## Finding a target band gap among crystals that contain sulfur

We look for a crystal with a band gap of 1.8 eV, allowing 0.1 eV, among 11 crystals that contain sulfur. One candidate at a time is calculated with r2SCAN in VASP 6.6.1. For all candidates the mean atomic mass is known beforehand. The table below gives it.

<table>
<tr><th>candidate</th><th>structure</th><th>mean atomic mass (u)</th></tr>
<tr><td>MgCdSnS3</td><td>P3m1</td><td>59</td></tr>
<tr><td>Mg5HgTe3S3</td><td>P3m1</td><td>67</td></tr>
<tr><td>MgZnCd2S4</td><td>R3m</td><td>55</td></tr>
<tr><td>Mg3HgSe2S2</td><td>Cm</td><td>62</td></tr>
<tr><td>Mg3TeSeS</td><td>P3m1</td><td>52</td></tr>
<tr><td>Cd5SeS4</td><td>R3m</td><td>77</td></tr>
<tr><td>Cd2TeS</td><td>P6_3mc</td><td>96</td></tr>
<tr><td>NaBiS2</td><td>R-3m</td><td>74</td></tr>
<tr><td>Sn2Pb2TeSeS2</td><td>Pm</td><td>115</td></tr>
<tr><td>Cu2HgGeTeS3</td><td>Cm</td><td>78</td></tr>
<tr><td>Zn4CdS5</td><td>R3m</td><td>53</td></tr>
</table>

Earlier data on crystals that contain sulfur show a tendency that helps here. Those with a higher mean atomic mass mostly have a smaller band gap, and the next candidate is chosen accordingly.

The search starts with Zn4CdS5, which gives 2.1 eV.

That is too high, so the next candidate has a higher mean atomic mass: Mg3HgSe2S2, with 62 u. It gives 1.8 eV.

The search ends with this crystal, after two runs.